The question: which of 12 sheets that contain phosphorus has an energy above the bulk of 0.55 J/m², within 0.03 J/m²? The energy above the bulk is calculated with PBE+D3(BJ) in the unnamed code, for one candidate at a time. From earlier calculations we have the mean nearest-neighbour distance of all candidates. The table lists them.

\begin{tabular}{lrr}
\hline
candidate & form & mean nearest-neighbour distance (Å) \\
\hline
VBiP2Br2 & 2 layers & 2.4865 \\
SiGe5AsP5 & 2 layers & 2.3440 \\
AsPS3 & single layer & 2.1696 \\
TiPS3 & 3 layers & 2.1484 \\
Cu2WP2Cl2 & 3 layers & 2.2740 \\
TiGePTe2 & 2 layers & 2.6522 \\
GeP & 3 layers & 2.3582 \\
MoPI & 2 layers & 2.5530 \\
NiPS3 & 2 layers & 2.1262 \\
MoPBr & 4 layers & 2.4902 \\
AgBiP2Se6 & 4 layers & 2.3366 \\
As4P3I3 & 2 layers & 2.4605 \\
\hline
\end{tabular}

We use a rule from earlier results for sheets that contain phosphorus. A larger mean nearest-neighbour distance usually comes with a higher energy above the bulk. This guides the choice.

Our first choice is MoPBr. The calculation gives 1.14 J/m². This is above the target. Next comes AsPS3, whose mean nearest-neighbour distance is smaller: 2.1696 Å. It gives 0.33 J/m². The last two results, joined by a straight line, point to a mean nearest-neighbour distance of roughly 2.2567 Å. Next: Cu2WP2Cl2 (2.2740 Å), result 0.46 J/m². Drawing a straight line through the last two results suggests a mean nearest-neighbour distance of about 2.3463 Å. Next is SiGe5AsP5, which comes nearest with 2.3440 Å. It returns 0.51 J/m². A straight line through the last two results puts the target at a mean nearest-neighbour distance of about 2.4000 Å. Of the candidates left, GeP comes nearest, at 2.3582 Å, and it gave 0.56 J/m². This crystal meets the target of 0.55 J/m². The search is complete.